# On the biaxial strain in the (100) plane needed for a given mean nearest-neighbour distance in GdCuSb2 (P4/nmm)

At which biaxial strain in the (100) plane does the mean nearest-neighbour distance of GdCuSb2 (P4/nmm) reach 2.889 Å, within 0.001 Å? Calculations with PBE in VASP answer this. Runs could be performed at -1.5, -1, -0.5 and 0 % and at no other settings.

Starting at 0 %, the value obtained is 2.905 Å.
The value so far was too high. Since stretching a crystal usually moves its atoms apart, the next run moved to −1 %, which gave 2.894 Å.
Drawing a straight line through the last two results puts the target near −1.45 %, so the next run is at −1.5 %, the closest setting available. It gives 2.889 Å.
Since this is within the tolerance of the target value, the search was complete after three runs.